Search log for Ba (bcc): which pressure gives a density of 4.51 g/cm³, with a tolerance of 0.10 g/cm³? Each point is a PBEsol calculation in the unnamed plane-wave code. Available settings for the runs: -2, -1, 0, 0.3, 0.7, 1.5, 3, 5, 7.5 and 10 GPa, and no others.

A first run is made at 0 GPa and gives 3.92 g/cm³. Because pressure raises the density, a value that is too low means stepping toward 0.3 GPa. Result: 4.05 g/cm³. The target should fall at about 1.36 GPa, going by a straight line through the last two runs. 1.5 GPa is the nearest available choice and gives 4.49 g/cm³. That is within tolerance, so the search stops here.